**On the share of Zn replaced by Cd required for a target band gap in MgZn2O3 (Cm)**

The aim is to find the share of Zn replaced by Cd that brings the band gap of MgZn2O3 (Cm) to 1.106 eV within 0.050 eV, using PBE calculations performed in GPAW. The available runs are restricted to the settings 0, 25, 50, 75 and 100 %.

Starting at 75 %, the calculation returns 0.723 eV. This is below the target, and a single run does not show in which direction to move. A second run is therefore made at 100 %. It gives 0.600 eV. The direction of the last step was wrong. A run at 50 %, on the other side, gives 0.970 eV. From the last two runs, a linear estimate puts the target at approximately 32 %. The next run is therefore at 25 %, the nearest setting available, and gives 1.113 eV. This lies within the tolerance, and the search is complete after four runs.